A target elastic constant C33 among crystals that contain carbon

The search here runs through 10 crystals that contain carbon, looking for an elastic constant C33 of 233 GPa within 10 GPa. Each candidate is calculated in turn with MACE-MPA-0, using MACE. Previous calculations supply the formation energy for all of the candidates, collected here.

```
candidate  structure  formation energy (eV/atom)
TaWCN            R3m                     -0.4685
LaScB4C4        P4/m                     -0.3851
YFeBC           P4mm                     -0.2324
Ge3Pb2C         P3m1                      0.5467
Si12Sn3C        P3m1                      0.1652
Ta2Al3C4    P6_3/mmc                     -0.3169
ZnCr6GeC2     P4/mmm                      0.0301
TiTa8AlC6      P-6m2                     -0.5780
Rb4CoAuC4      P-3m1                      0.1067
Ta8C5           R-3m                     -0.6058
```

Previous results offer a hint for crystals that contain carbon: where the formation energy is higher, the elastic constant C33 is mostly lower.

A calculation for Si12Sn3C opens the search and yields 140 GPa. To bring the value up, a crystal with a lower formation energy is chosen: YFeBC, at -0.2324 eV/atom. It gives 245 GPa. Since the value is above the target, ZnCr6GeC2 follows, its formation energy of 0.0301 eV/atom being higher. It returns 337 GPa. The result for ZnCr6GeC2 moved away from the target, against the rule of thumb, so formation energy is not all that counts. The search goes on. Since the value is above the target, Rb4CoAuC4 follows, its formation energy of 0.1067 eV/atom being higher. It returns 228 GPa. That matches the target of 233 GPa, so this crystal is the one sought.